Candidates: 12 crystals that contain tantalum. Target maximum zone-centre phonon frequency without LO shift: 373.7 cm⁻¹, within 20.0 cm⁻¹. Method: MACE-MPA-0 in MACE, one candidate at a time. Earlier calculations give the volume per atom of each candidate:

```
candidate               volume per atom (Å³)
TaNbCu2O6 (R-3)                       11.474
Zr2Ta3N5 (R-3m)                       11.428
TaVBe2C2 (P-6m2)                       8.484
Ta3Si4Ge2 (Fmm2)                      15.170
TaNbP2 (Imm2)                         15.485
MgTa (CsCl type)                      18.528
Ca4TaNbAl2O12 (I4/mmm)                11.952
LaYTa2O8 (P2)                         13.438
Ta2W2Si7Ge (Pm)                       14.133
TiTa2NbV2C4 (Pm)                      11.887
TaMo2N3 (P-62m)                       10.300
Mg4Ta2S9 (P-3c1)                      20.352
```

Among crystals that contain tantalum, a larger volume per atom mostly goes with a lower maximum zone-centre phonon frequency without LO shift. Earlier results show this. The choice of candidate follows it.

TiTa2NbV2C4 is calculated first. It gives 673.2 cm⁻¹. The value lies above the target. A candidate with a larger volume per atom is needed. TaNbP2, at 15.485 Å³, gives 309.3 cm⁻¹. A straight line through the last two results puts the target at a volume per atom of about 14.848 Å³. Of the remaining candidates, Ta3Si4Ge2 comes nearest, at 15.170 Å³. It gives 308.2 cm⁻¹. Ta3Si4Ge2 breaks the rule of thumb. Its result lies further from the target. So the volume per atom is not all that counts. Since the value is too low, the search moves to Ta2W2Si7Ge, whose volume per atom is smaller at 14.133 Å³. Its result is 366.9 cm⁻¹. This crystal meets the target of 373.7 cm⁻¹. The search stops.